**Finding the biaxial strain in the (001) plane that gives Si2GeSn (P-4m2) a wanted in-plane stress**

We want the in-plane stress of Si2GeSn (P-4m2) to be 1.7 GPa, within 0.2 GPa, and vary the biaxial strain in the (001) plane to get there. The calculations use GFN1-xTB in tblite 0.8.0. Only the following settings can be run: -2, -1, +1 and +2 %.

At −2 % the result is −1.7 GPa. The value so far is too low. Since more stretching needs more tensile stress, the next setting should lie on the side that corrects this, so the next run uses +1 %. It gives 0.9 GPa. A straight line through the last two runs reaches the target at about +1.9 %. The nearest available setting is +2 %, which gives 1.7 GPa. Since this lies within the tolerance, the setting is accepted and the search ends.

Below is the full list of runs, in the same order as they were made.

| strain (%) | in-plane stress (GPa) |
|---|---|
| −2 | −1.7 |
| 1 | 0.9 |
| 2 | 1.7 |